This entry determines, by calculations with PET-MAD-S 1.6 in UPET, the share of Se replaced by S that brings the lattice parameter b of ZrHfTe2Se2 (single layer) to 6.647 Å within 0.006 Å. Calculations are available at the following settings only: 0, 25, 50, 75 and 100 %.

Starting at 50 %, one obtains 6.674 Å.
The result lies above the target. To learn which way to go, a second calculation is made at 100 %, giving 6.611 Å.
Drawing a straight line through the two latest results gives roughly 71 %. The run is made at 75 %, the nearest available, and returns 6.644 Å.
That result lies within the tolerance, and the search is complete.